**Pressure required for a given lattice parameter c of CsLuTi2O6 (Amm2)**

This section determines the pressure required for CsLuTi2O6 (Amm2) to reach a lattice parameter c of 5.66 Å within 0.01 Å. All runs were performed in VASP at the PBEsol level. Only the settings 0, 1.5, 3, 4.5 and 6 GPa can be used for the runs.

The search was started at 0 GPa, where a value of 5.79 Å was obtained. As the result is too high and pressure usually shortens the lattice parameters, the search was moved accordingly. With 1.5 GPa, 5.74 Å was obtained. A straight line through the last two runs reaches the target at about 3.9 GPa. The nearest available setting, 4.5 GPa, gave 5.66 Å. With this result inside the tolerance, the search was concluded after three runs.